Selecting one of the crystals of space group C2/c by its formation energy

The question was which of 11 crystals of space group C2/c had a formation energy of -0.7986 eV/atom, within 0.0800 eV/atom. The formation energy was calculated with r2SCAN in VASP 6.6.1, one candidate at a time.

The table below lists the mean atomic mass of the candidates, which was known before the search began.

| candidate | mean atomic mass (u) |
|---|---|
| K2Sb4S7 | 60.7 |
| TaNb3N4 | 64.5 |
| VZnF5 | 30.2 |
| AuO | 106.5 |
| LiNbSe3 | 67.4 |
| NaZnBO3 | 24.5 |
| K2As4S7 | 46.3 |
| SrTe2C2N2 | 56.4 |
| K2Bi4S7 | 87.6 |
| K2P4S7 | 32.8 |
| Pd3Ir | 127.9 |

Previous results had indicated that, among crystals of space group C2/c, a higher mean atomic mass usually meant a higher formation energy, and candidates were chosen with this in view.

1. The search began with Pd3Ir, which gave 0.0839 eV/atom.
2. This was too high, so a crystal with a lower mean atomic mass was taken next: K2Bi4S7, whose mean atomic mass was 87.6 u. It gave -0.6979 eV/atom.
3. Since the result was too high, the search moved to LiNbSe3, a crystal with a lower mean atomic mass of 67.4 u. Its value was -0.9152 eV/atom.

The search concluded after three runs without identifying the crystal. The interval from 67.4 u to 87.6 u was where its mean atomic mass should have fallen, as judged from the results and the rule that had directed the search. None of the untried candidates had a value in that range. The closest value recorded was -0.6979 eV/atom, belonging to K2Bi4S7.